The question is at which biaxial strain in the (0001) plane the band gap of YAlO3 (R-3c) reaches 4.47 eV, to within 0.03 eV. We answer it by calculation with PBEsol in Quantum ESPRESSO. The geometry of each crystal comes from an earlier relaxation with PBE. We should keep in mind that runs can only be made at the following settings: -1.5, 0, +1.5 and +3 %.

We begin at 0 % and obtain 5.00 eV. The value is above the target. With a single point the direction is not yet known, so a second run follows at -1.5 %. It gives 5.09 eV. Since the change went the wrong way, the next run goes to the other side, at +3 %, and yields 4.47 eV. That settles it. At +3 %, the result of 4.47 eV lies within the tolerance, after three runs.